# Finding the biaxial strain in the (001) plane that gives SiGe2CN4O2 (P1) a chosen minimum direct gap

Here the biaxial strain in the (001) plane serves as the setting to be tuned. The goal is a minimum direct gap of 5.719 eV for SiGe2CN4O2 (P1), within 0.010 eV, as calculated with HSE06@PBE in GPAW 26.7.0. Structural relaxation preceded these calculations and was done with PBEsol. Only the settings -3, -2, -1 and 0 % are accessible in the calculations.

The search begins at 0 %, which gives 5.506 eV.

The first run was made at an extreme setting. Its result was too low. This left only the settings on one side as candidates. The next choice was -1 %, which gave 5.624 eV.

Drawing a straight line through the last two points places the target near -1.8 %. At -2 %, the nearest setting, the result is 5.718 eV.

The target was 5.719 eV, and this result lies within the tolerance. The search therefore ends.